At which pressure does Zn3CdTe3Se (P3m1) reach a mean nearest-neighbour distance of 2.56 Å, within 0.01 Å? Runs with PBEsol in the unnamed plane-wave code answer this. The available settings are 0, 1.5, 3 and 4.5 GPa, and no others can be run.

The first calculation, at 0 GPa, returns 2.60 Å. Current result: too high. Because pressure usually brings the atoms closer together, 1.5 GPa is the setting to try next. The run gives 2.58 Å. The last two runs put the target at about 3.0 GPa on a straight line. The closest setting, 3 GPa, gives 2.56 Å. This result is close enough to 2.56 Å, and the search ends.